Calculations with PBEsol in VASP determine at which biaxial strain in the (0001) plane the mean nearest-neighbour distance of Li3Ni3AgO8 (R-3m) reaches 1.9685 Å within 0.0008 Å. The accessible settings are limited to 0, +1, +2 and +3 %.

The first run, at 0 %, gives 1.9520 Å. The current value is too low, and stretching a crystal usually moves its atoms apart. Accordingly, +1 % is tried next and yields 1.9579 Å.

A linear estimate from the last two runs puts the target at about +2.8 %. The nearest setting available is +3 %, which gives 1.9684 Å. The result matches the target of 1.9685 Å within tolerance, and no further runs are needed.